## Finding the biaxial strain in the (0001) plane that gives MgSc2C2 (P-6m2) a target density

This page tracks a search for the biaxial strain in the (0001) plane that brings the density of MgSc2C2 (P-6m2) to 2.866 g/cm³ within 0.005 g/cm³, with each run done in GPAW at the PBE level. The settings open to us are -1, -0.5, 0, +0.5 and +1 %, and no runs are possible in between.

A first run at 0 % comes out at 2.917 g/cm³. Our current value is too high. Physics points the way here: stretching a crystal usually lowers its density. Following that, we moved to +1 % and obtained 2.866 g/cm³. With that, the result sits within the tolerance of the target, and the search closes after two runs.